The goal is a band gap of 4.847 eV, within 0.100 eV, and the candidates are 10 crystals of three elements. Calculations with r2SCANh in VASP 6.6.1 are done for one candidate at a time. The structures used here come from an earlier relaxation with PBEsol. Each candidate's mean atomic mass is already available and is shown in the table below.

<table>
<tr><th>candidate</th><th>structure</th><th>mean atomic mass (u)</th></tr>
<tr><td>TiPtSn</td><td>half-Heusler</td><td>120.55</td></tr>
<tr><td>TaTl3Se4</td><td>I-43m</td><td>138.75</td></tr>
<tr><td>Cd2GeO4</td><td>I-42d</td><td>51.64</td></tr>
<tr><td>Sr2SeS</td><td>P4/mmm</td><td>71.57</td></tr>
<tr><td>AgHF2</td><td>R-3m</td><td>36.72</td></tr>
<tr><td>Mg5ZnS6</td><td>Cmmm</td><td>31.61</td></tr>
<tr><td>K6I3N</td><td>Fm-3m</td><td>62.93</td></tr>
<tr><td>ScInN2</td><td>P-6m2</td><td>46.95</td></tr>
<tr><td>TiPtPb</td><td>half-Heusler</td><td>150.05</td></tr>
<tr><td>Ca2MgO3</td><td>Immm</td><td>25.41</td></tr>
</table>

The selection is guided by a trend seen in earlier results for crystals of three elements: a higher mean atomic mass mostly comes with a smaller band gap. The search begins with K6I3N. Its band gap is 0.629 eV. Since the value is too low, the next choice is Ca2MgO3, with a lower mean atomic mass of 25.41 u. The result is 5.682 eV. A linear estimate from the last two results places the target near a mean atomic mass of 31.61 u. The closest remaining candidate is Mg5ZnS6 (31.61 u), which gives 2.513 eV. Summary of the search: no match was found. The mean atomic mass of the wanted crystal is expected to lie between 25.41 u and 31.61 u, based on the values obtained so far and the selection rule. The untried candidates all fall outside this range. The closest computed value is 5.682 eV, for Ca2MgO3.